# Searching crystals of space group Imma that contain sulfur for a given formation energy

Among 11 crystals of space group Imma that contain sulfur, we look for one with a formation energy within 0.03 eV/atom of −1.22 eV/atom. Calculations with PET-OMAD-S in UPET 0.3.1 are run for one candidate at a time.

For all candidates, the mean atomic mass is known in advance:

| candidate | mean atomic mass (u) |
|---|---|
| Pb2SeS | 131.4 |
| HfWS4 | 81.8 |
| TiSnS4 | 49.1 |
| WSnS4 | 71.8 |
| ZrSnS4 | 56.4 |
| K2Li2SeS | 33.9 |
| HfSnS4 | 70.9 |
| MgAlInS4 | 42.0 |
| Pb4Se3S | 137.2 |
| SnSeS | 76.6 |
| K2Li2TeS | 42.0 |

The choice is guided by earlier results for crystals of space group Imma that contain sulfur, in which a higher mean atomic mass mostly comes with a higher formation energy. The first candidate is K2Li2TeS, with a formation energy of −1.14 eV/atom. The result is above the target. We therefore turn to a crystal with a lower mean atomic mass, namely K2Li2SeS (33.9 u), and obtain −1.24 eV/atom. The search is therefore complete after two runs, and this crystal is the answer.